This section looks among 10 crystals of space group Imm2 for one whose band gap lies within 0.060 eV of 1.262 eV. Each candidate was calculated in turn with GFN1-xTB in tblite.

Earlier calculations provide the following values of the volume per atom for the candidates.

\begin{tabular}{lr}
\hline
candidate & volume per atom (Å³) \\
\hline
SiGe8C & 21.581 \\
Si8GeC & 19.571 \\
HfSi4C5 & 12.161 \\
NbWMo2Se8 & 18.921 \\
ZrW3Se2S6 & 18.429 \\
B3AsN2 & 8.209 \\
W3SnS8 & 17.674 \\
W3MoSe8 & 19.040 \\
Ge9Sn & 24.991 \\
AlB3PN3 & 11.126 \\
\hline
\end{tabular}

In earlier results for crystals of space group Imm2, those with a larger volume per atom mostly had a smaller band gap. I relied on this when choosing the next candidate.

I began with Ge9Sn, which gave 0.000 eV. To bring the value up, I chose NbWMo2Se8, whose volume per atom is smaller at 18.921 Å³. Its result was 0.000 eV. This is too low, so I turned to a crystal with a smaller volume per atom: HfSi4C5, whose volume per atom is 12.161 Å³. It gave 1.204 eV. With this result inside the tolerance, this crystal is the one sought, found after three runs.